**Dependence of the density of MnPt7 (Cmmm) on the biaxial strain in the (001) plane**

Calculations with SevenNet-l3i5, performed in SevenNet, are used to find the biaxial strain in the (001) plane at which MnPt7 (Cmmm) has a density of 19.35 g/cm³, allowing a deviation of 0.02 g/cm³. Calculations are available only at the settings -1.5, -0.75, 0, +0.75 and +1.5 %.

The search begins at +0.75 %, where the result is 19.19 g/cm³.

It is established that stretching a crystal usually lowers its density. Since the value so far is too low, the search moved to 0 %, where the calculation gave 19.27 g/cm³.

A straight line through the last two runs reaches the target at about -0.75 %. The nearest available setting is -0.75 %, which gives 19.36 g/cm³.

This meets the target of 19.35 g/cm³ within the tolerance, and the search concludes after three runs.